We sought the thickness of a film with (110) faces at which the band gap of ZnSe (zinc blende) reaches 2.10 eV to within 0.02 eV, using AM05 calculations in SIESTA 5.4.2. All calculations were carried out on structures relaxed beforehand with PBE. Runs are available at 6.1, 8.1, 10.1 and 12.2 Å and at no other settings.

At 10.1 Å, the initial run gave a value of 1.94 eV. The result lies below the target. To establish the trend, a second point was calculated at 6.1 Å, giving 2.20 eV.

The results at 6.1 Å and 10.1 Å bracket the target. A run at the intermediate setting 8.1 Å yielded 2.10 eV. The search therefore converged at 8.1 Å, with 2.10 eV, after three runs.